At which pressure does Ge6Te2Se3S (C2/m) have a mean nearest-neighbour distance of 2.767 Å? A deviation of up to 0.004 Å is accepted. The search uses PBEsol calculations run in CP2K 2026.2. Runs are possible only at the following settings: 0, 1.5, 3 and 4.5 GPa.

The first run is made at 0 GPa. It gives 2.795 Å. Status: the value is too high. Known relation: pressure usually brings the atoms closer together. Next setting: 3 GPa. Result: 2.756 Å. A straight line through the last two runs reaches the target at about 2.2 GPa. The nearest available setting is 1.5 GPa. It gives 2.774 Å. The settings 1.5 GPa and 3 GPa are neighbours in the range. The target of 2.767 Å lies between their results. Neither result is within the tolerance. The closer one is 1.5 GPa, with 2.774 Å. A straight line between the two results reaches the target at about 2.1 GPa.